Find the thickness of a film with (11-20) faces that brings the minimum direct gap of GaBN2 (P3m1) to 2.124 eV within 0.010 eV. Calculations use PBEsol in Quantum ESPRESSO. The runs are restricted to 4.3, 5.7, 7.2 and 8.6 Å, and no other settings are available.

At 8.6 Å the result is 2.145 eV. The first run, at the outermost setting, gave a value that is too high. With that, the search can only move in one direction. Next comes 5.7 Å, with a result of 1.963 eV. The results at 5.7 Å and 8.6 Å bracket the target. At 7.2 Å, between them, we obtain 2.120 eV. That is close enough to the target, so we stop here.